Exercise: at which pressure does the density of Al2AsP (R3m) reach 3.27 g/cm³, within 0.01 g/cm³? We answer this with calculations using PBEsol in GPAW 26.7.0. Calculations are available only at 0, 1.5, 3 and 6 GPa.

Start with 1.5 GPa. The calculation returns 3.11 g/cm³. We have a value that is too low. It is known that pressure raises the density. This points to 3 GPa as the next setting. That run gives 3.17 g/cm³.

Draw a straight line through the last two results. It meets the target near 5.5 GPa. We run at 6 GPa, the closest setting. The result is 3.27 g/cm³. That is within the tolerance, and no further run is needed.